At which strain along [100] under uniaxial stress does the transverse strain of Sn4Se3S5 (Cm) come to -0.18 %, within 0.04 %? We answer this with MACE-MPA-0 calculations in MACE 0.3.16. The search is limited to the settings -1.6, -0.8, +0.8 and +1.6 %.

At -1.6 %, the first run yields 0.40 %.

The value so far is too high. We know that a crystal that is stretched in one direction usually shrinks across it. The next setting is therefore +0.8 %. It gives -0.18 %. -0.18 % is close enough to -0.18 %. The search ends at +0.8 %, after two runs.